To find a longitudinal speed of sound of 4.89 km/s within 0.06 km/s among 8 crystals that contain cobalt, candidates are calculated one at a time with PET-OMat-S in UPET. Values of mean nearest-neighbour distance for all candidates, taken from earlier calculations, are as follows.

```
candidate,mean nearest-neighbour distance (Å)
ZrCoRuSi2 (I-4m2),2.4460
TaCoRuMo (Pmmm),2.6990
AlCo3Ni4 (P2/m),2.4484
Fe2CoNi (Imm2),2.4823
CoPtSi4 (P4/mmm),2.3600
FeCo3Ni2 (P3m1),2.4716
FeCo6Pt7 (C2/m),2.6593
Mg2Co3Ni3C2 (P-4m2),2.0472
```

For crystals that contain cobalt, earlier results indicate that the longitudinal speed of sound is mostly lower where the mean nearest-neighbour distance is larger. This guides the choice. CoPtSi4 comes first and gives 5.50 km/s. Being too high, the result calls for a larger mean nearest-neighbour distance. Fe2CoNi, with 2.4823 Å, gives 4.91 km/s. The search therefore ends here, with this crystal as the one sought.